The aim is to find the pressure at which Pd (fcc) has a density of states near the Fermi level of 2.013 states/eV per atom, to within 0.004 states/eV per atom. Calculations were performed with PBEsol+SOC using Elk. The crystal structures were relaxed beforehand with PBEsol. Calculations are available only at the following settings: 0, 2, 4, 6 and 8 GPa.

The first run, at 2 GPa, gives 2.035 states/eV per atom. The result lies above the target. To establish the direction, a second calculation is performed at 0 GPa, which yields 2.057 states/eV per atom. A straight line through the last two runs reaches the target at about 4.0 GPa. The nearest available setting is 4 GPa, which gives 2.015 states/eV per atom. As the result falls within the tolerance, the search is complete.

The table below summarises the runs described above, listed in the sequence in which they were made.

```
pressure (GPa)  DOS within 0.2 eV of the Fermi level (states/eV per atom)
2                                                                   2.035
0                                                                   2.057
4                                                                   2.015
```